Runs with LDA in VASP 6.6.1 are used to determine the biaxial strain in the (10-10) plane at which Sr2IBr3 (P-6m2) has a mean nearest-neighbour distance of 2.956 Å, within 0.003 Å. Runs can be carried out at 0, +0.75, +1.5 and +2.25 %, and nowhere in between.

The first run, at +2.25 %, gives 2.977 Å. At this stage the result is too high. It is known that stretching a crystal usually moves its atoms apart, so the search moved to +1.5 %, which gave 2.963 Å. The last step went the right way but not far enough, so the next run is at +0.75 %. It gives 2.950 Å. The target of 2.956 Å falls between the results of two adjacent settings, +0.75 % and +1.5 %, and no available setting lies between these. Neither result is within the tolerance. The best available is +0.75 %, giving 2.950 Å, and a straight-line estimate places the target near +1.10 %.